## Finding a suitable band gap among crystals that contain fluorine

Which of 12 crystals that contain fluorine has a band gap of 4.770 eV, within 0.200 eV? The band gap was calculated for one candidate at a time with LDA in VASP. Before these calculations, all structures were relaxed with r2SCAN.

The mean atomic mass is available for all candidates and is tabulated here.

| candidate | mean atomic mass (u) |
|---|---|
| ZnPbF4 (Cmc2_1) | 58.1 |
| VCuI2F (P2/m) | 77.5 |
| Cs3AlF6 (Fm-3m) | 54.0 |
| ZnIn2F4 (I4/mmm) | 53.0 |
| YOF (P4/nmm) | 41.3 |
| Sr2Ti2Bi2OF2 (I4/mmm) | 82.5 |
| CsRbPdBr5F (Imm2) | 82.6 |
| NaScF4 (P-6) | 24.0 |
| BaAsF (Cmcm) | 77.1 |
| Ba2CdSe2F2 (P-4m2) | 83.3 |
| BaZnF4 (Cmc2_1) | 46.5 |
| Sr2Ti2As2OF2 (I4/mmm) | 52.8 |

For crystals that contain fluorine, earlier results indicate that the band gap is mostly smaller where the mean atomic mass is higher. The choice of candidates follows this tendency. The search begins with BaZnF4, which gives 4.456 eV. The next candidate is YOF, selected for its lower mean atomic mass of 41.3 u, since the previous value was too low. Its result is 4.794 eV. This crystal meets the target within the tolerance and is the one sought.